### Among crystals that contain cadmium, a crystal with the wanted band gap

Goal: find, among 12 crystals that contain cadmium, a crystal whose band gap is 1.51 eV give or take 0.07 eV. Method: PBEsol, code: Quantum ESPRESSO, one crystal per run. Earlier calculations give the mean nearest-neighbour distance for each candidate, as listed below.

```
candidate    structure  mean nearest-neighbour distance (Å)
BaCd2Sb2         P-3m1                                 2.99
InCdPS             R3m                                 2.52
CdPbS2          P4/mmm                                 2.83
VCdSeO2         P4/mmm                                 2.17
MgZnCd2O4         P3m1                                 2.04
Zn4CdS5            R3m                                 2.33
CdHgAs4           F222                                 2.53
Zn3CdSe4O12        P-1                                 1.81
Cd3Br4F2        I4/mmm                                 2.42
Cd2SbCl            R3m                                 2.75
ZnCd2SeS2        I-4m2                                 2.46
Mg2CdHgTe4          Cm                                 2.79
```

Earlier results for crystals that contain cadmium show that those with a larger mean nearest-neighbour distance mostly have a smaller band gap. We use this to guide the choice among the candidates.

The first candidate is BaCd2Sb2. Its band gap comes out as 0.00 eV. Since we fell short, we look for a smaller mean nearest-neighbour distance. InCdPS, at 2.52 Å, gives 0.65 eV. From the two latest results, a straight line gives a mean nearest-neighbour distance of roughly 1.90 Å. Among those left, Zn3CdSe4O12 is nearest with 1.81 Å, and its result is 3.41 eV. A linear estimate from the last two results points to a mean nearest-neighbour distance of about 2.30 Å. The closest remaining candidate is Zn4CdS5, at 2.33 Å. It gives 1.53 eV. That is within the tolerance, so this is the crystal we were looking for.